Target: surface energy of 1.027 J/m², tolerance 0.070 J/m², among 11 films that contain molybdenum. Surface energy is computed per candidate, using PBEsol in VASP.

Mean nearest-neighbour distance of the candidates, from earlier calculations:

| candidate | crystal structure | film | mean nearest-neighbour distance (Å) |
|---|---|---|---|
| ReMo2(001) | Fmmm | 13.2 Å | 2.6450 |
| Ta2WMo2(010) | Fmmm | 4.6 Å | 2.6065 |
| W3MoSi8(010) | Cmmm | 3.9 Å | 2.4991 |
| W2Mo3(100) | C2/m | 10.5 Å | 2.6490 |
| Nb2WMo2(0001) | R-3m | 9.2 Å | 2.6185 |
| WMo5(100) | C2/m | 11.5 Å | 2.6059 |
| MgFeCuMo(110) | P4mm | 5.6 Å | 2.5196 |
| HfMoN2(11-20) | P-6m2 | 8.9 Å | 2.0954 |
| TaW2Mo(010) | Cmm2 | 9.0 Å | 2.7023 |
| MoSiO4(100) | Cmmm | 6.3 Å | 1.8185 |
| TiMoSi2(100) | Pmn2_1 | 5.9 Å | 2.4409 |

Guide for the selection: in earlier results for films that contain molybdenum, mean nearest-neighbour distances and surface energies mostly rise together. Starting with TaW2Mo(010), the surface energy comes out as 3.221 J/m². This is too high, so a crystal with a smaller mean nearest-neighbour distance comes next: HfMoN2(11-20), whose mean nearest-neighbour distance is 2.0954 Å. It gives 1.700 J/m². The last two points, joined by a straight line, reach the target at mean nearest-neighbour distance ≈ 1.8269 Å. Next MoSiO4(100) (1.8185 Å): 1.011 J/m². This crystal meets the target within tolerance. The search stops here.